Among 14 crystals that contain silicon, the aim was to find one with a maximum zone-centre phonon frequency without LO shift of 441.0 cm⁻¹ within 30.0 cm⁻¹. The maximum zone-centre phonon frequency without LO shift was calculated for one candidate at a time with Tersoff in LAMMPS. The table below lists the mean atomic mass, known in advance for each candidate.

| candidate | structure | mean atomic mass (u) |
|---|---|---|
| SiGe | P-6m2 | 50 |
| Si3Ge | P-6m2 | 39 |
| Si9Ge5 | R3m | 44 |
| Si13Ge | Cm | 31 |
| SiC | P3m1 | 20 |
| SiGe | P2_1/m | 50 |
| Si9Ge | I-4 | 33 |
| SiO2 | P6_222 | 20 |
| Si3C | P-4m2 | 24 |
| SiGe3 | P-3m1 | 61 |
| SiGe | Pmm2 | 50 |
| SiGe9 | R3m | 68 |
| SiC2 | P-3m1 | 17 |
| Si2Ge | C2/m | 43 |

For crystals that contain silicon, previous results indicated that a higher mean atomic mass was mostly accompanied by a lower maximum zone-centre phonon frequency without LO shift. This trend was used to choose the next candidate. Starting with SiGe (P-6m2), we obtained 507.4 cm⁻¹. The result was too high, so a crystal with a higher mean atomic mass was chosen next: SiGe3, with a mean atomic mass of 61 u. It gave 428.8 cm⁻¹. With this result, the crystal that was looked for had been found.